Goal: among 9 crystals of space group Cmmm, find one whose maximum zone-centre phonon frequency without LO shift is 389.6 cm⁻¹, allowing 20.0 cm⁻¹ either way. We run PBEsol in Quantum ESPRESSO for one candidate at a time.

Earlier calculations give the volume per atom for each candidate:

```
candidate,volume per atom (Å³)
ScPO4,9.531
NbWO4,11.329
NbAl6W,15.190
MgHg3O4,13.298
WMo,15.485
Si3SnO8,8.874
Ge3SnO8,10.105
TiGe2SnO8,10.337
Si2SnPbO8,10.340
```

In earlier results for crystals of space group Cmmm, the crystals with a lower maximum zone-centre phonon frequency without LO shift were mostly the ones with a larger volume per atom, so we use the volume per atom to guide the search.

The first candidate is Si2SnPbO8, and its maximum zone-centre phonon frequency without LO shift comes out as 794.9 cm⁻¹. Too high, so the next candidate should have a larger volume per atom. We take NbAl6W (15.190 Å³) and get 400.8 cm⁻¹. The result falls inside the tolerance, so this crystal is the one we were after.